The task here is to pick out, from 10 crystals that contain tin, one with a band gap of 0.975 eV to within 0.050 eV. The band gap is calculated one crystal after another, using AM05 in VASP.

From earlier calculations, the mean nearest-neighbour distance of each candidate is already known:

```
candidate           mean nearest-neighbour distance (Å)
GeSn (zinc blende)                               2.6588
Sc3Mn3Sn2 (P-6m2)                                2.8881
GeSnO4 (I-4m2)                                   1.9363
SiGe4Sn3 (P-43m)                                 2.5288
GeSn (P2_1)                                      2.5941
HfSn3Se2S6 (Cm)                                  2.5677
TiSnPb2S6 (Amm2)                                 2.4144
SiSn (Cm)                                        2.4907
SnSe2 (I-42d)                                    2.5503
CaSnN2 (R-3m)                                    2.0440
```

Past results on crystals that contain tin point one way. A larger mean nearest-neighbour distance usually comes with a smaller band gap, and that helps decide what to try. The first run is for HfSn3Se2S6: 0.424 eV. The result is below the target, so the next candidate should have a smaller mean nearest-neighbour distance. TiSnPb2S6 has 2.4144 Å and comes out at 0.976 eV. So this crystal is the one, and no further candidates need checking.